Among 9 films that contain phosphorus, one with an electron affinity of 4.650 eV within 0.030 eV is sought. HSE06@PBE calculations in GPAW treat one candidate at a time. All crystal structures are those relaxed with PBEsol before the present runs. The table lists the band gap of every candidate, taken from earlier calculations.

```json
[
  {"candidate": "Al4GaP5(100)", "crystal structure": "I-4", "film": "8.6 Å", "band gap (eV)": 1.3},
  {"candidate": "Al3In2AsP4(100)", "crystal structure": "Imm2", "film": "4.0 Å", "band gap (eV)": 2.7},
  {"candidate": "AlP(11-20)", "crystal structure": "wurtzite", "film": "11.6 Å", "band gap (eV)": 2.6},
  {"candidate": "Al2GaAsP2(11-20)", "crystal structure": "P3m1", "film": "7.8 Å", "band gap (eV)": 1.9},
  {"candidate": "Ga3InAs2P2(010)", "crystal structure": "Cm", "film": "4.0 Å", "band gap (eV)": 2.3},
  {"candidate": "Al2GaP3(010)", "crystal structure": "–", "film": "12 Å, P at the surface", "band gap (eV)": 2.0},
  {"candidate": "AlGaAsP(11-20)", "crystal structure": "–", "film": "8 Å, P at the surface", "band gap (eV)": 1.8},
  {"candidate": "GaPO4(110)", "crystal structure": "C222_1", "film": "5.0 Å", "band gap (eV)": 6.4},
  {"candidate": "AlBPN(11-20)", "crystal structure": "R3m", "film": "9.5 Å", "band gap (eV)": 1.9}
]
```

Among films that contain phosphorus, a larger band gap has mostly gone with a smaller electron affinity in earlier results. The choice of the next candidate relies on this, within films that contain phosphorus only.

First candidate: AlBPN(11-20), giving 3.664 eV. The next candidate, Al4GaP5(100), has a smaller band gap of 1.3 eV and gives 4.666 eV. This matches the target of 4.650 eV within the tolerance, so the crystal is the one looked for.